Looking through films with (110) faces for the right electron affinity

This search goes through 8 films with (110) faces looking for an electron affinity of 2.54 eV, within 0.06 eV. We run PBE0@PBE in GPAW on one candidate at a time. All geometries come from an earlier relaxation with PBEsol. Here is the band gap of every candidate, as found in earlier calculations.

```
candidate,crystal structure,film,band gap (eV)
GaP(110),zinc blende,11.5 Å,2.4
CdSe(110),zinc blende,10.8 Å,2.8
SiC(110),zinc blende,"9.3 Å, H-capped",3.6
Pb3SeS2(110),I4/mmm,6.0 Å,2.6
Pb3Te2Se(110),I4/mmm,12.7 Å,1.9
RbBr(110),rock salt,14.5 Å,5.7
MgSiN2(110),I-42d,6.5 Å,4.4
AlGaInSb2P(110),C222_1,11.5 Å,1.9
```

Previous calculations on films with (110) faces show a pattern: where the band gap is larger, the electron affinity is mostly smaller. This steers our choice.

Our first calculation, for MgSiN2(110), gives 2.15 eV. The result is below the target, so the next pick has a smaller band gap. That is CdSe(110), with 2.8 eV, and it gives 3.84 eV. Drawing a straight line through the two latest results, the target should sit at a band gap of roughly 4.0 eV. Among those left, SiC(110) is nearest at 3.6 eV. Its result is 2.47 eV. After three runs, we have not found the crystal we were looking for. The results and the search rule point to a band gap between 2.8 eV and 3.6 eV, aiming at 2.54 eV, yet no candidate left to try has a value there. Of everything computed, SiC(110) came closest with 2.47 eV.